**Search for the biaxial strain in the (0001) plane at which SnS2 (CdI2 type) reaches a given density**

Task: find the biaxial strain in the (0001) plane at which the density of SnS2 (CdI2 type) reaches 4.410 g/cm³, within 0.004 g/cm³. Each run calculates the density with PBE+D3 in VASP. Calculations can be run at -1.5, -1, -0.5 and 0 % and at no other settings.

Run 1 at 0 %: 4.329 g/cm³. The current value is too low. Since stretching a crystal usually lowers its density, the next run uses -1 %, which gives 4.382 g/cm³.

The linear estimate from the last two runs is about -1.53 %. The next run uses the nearest available setting, -1.5 %, and gives 4.410 g/cm³. This meets the target 4.410 g/cm³ within the tolerance. The search ends here, after three runs.